### Search over biaxial strain in the (100) plane for the target density of Ag3Sn (Pmmn)

Runs with PBEsol in the unnamed code determine at which biaxial strain in the (100) plane the density of Ag3Sn (Pmmn) equals 10.18 g/cm³, within 0.02 g/cm³. For this question, the workflow performs runs at -2, -1, 0, +1 and +2 % and at no intermediate setting.

A first run at 0 % returns 10.11 g/cm³. The current result is too low, and stretching a crystal usually lowers its density. The next run therefore uses −1 % and yields 10.19 g/cm³. With the result inside the tolerance around the target of 10.18 g/cm³, the search finishes after two runs.